## Selecting from iodine-doped crystals that contain selenium by substitution energy

Of 10 iodine-doped crystals that contain selenium, one was sought with a substitution energy of 1.25 eV, within 0.05 eV. The substitution energy was calculated candidate by candidate, using PET-OMAD-S in UPET 0.3.1. Known from previous calculations, the distance to the site's neighbours of the candidates was as follows.

| candidate | crystal structure | defect | mean distance to neighbours (Å) |
|---|---|---|---|
| Cd2SeS | P4/mmm | I-doped, cell of 32 atoms | 3.000 |
| Zn2Cd4Se3S3 | P3m1 | I-doped, cell of 36 atoms | 2.961 |
| Sc2SeO2 | I4/mmm | I-doped, cell of 25 atoms | 3.360 |
| Li2Mg3As2Se | P4/mmm | I-doped, cell of 32 atoms | 2.879 |
| Cu3Se2 | Cmm2 | I-doped, cell of 30 atoms | 2.840 |
| HfSeS | – | I-doped, sheet, cell of 27 atoms | 2.982 |
| Bi2Sb2Te3Se3 | C2/m | I-doped, cell of 30 atoms | 3.186 |
| TiSe | NiAs type | I-doped, cell of 36 atoms | 2.734 |
| BaScCuSe3 | Cmcm | I-doped, cell of 36 atoms | 2.810 |
| PdSe2 | Pa-3 | I-doped, cell of 24 atoms | 2.785 |

Among iodine-doped crystals that contain selenium, a larger distance to the site's neighbours had mostly gone with a lower substitution energy in earlier results. The search was steered by this.

First candidate: I-doped Zn2Cd4Se3S3. Its substitution energy came out as 0.83 eV.

The last result was below the target. Next was I-doped BaScCuSe3, chosen for its smaller distance to the site's neighbours of 2.810 Å, and it gave 1.21 eV.

That matched the target of 1.25 eV within the tolerance, and the search among crystals stopped here.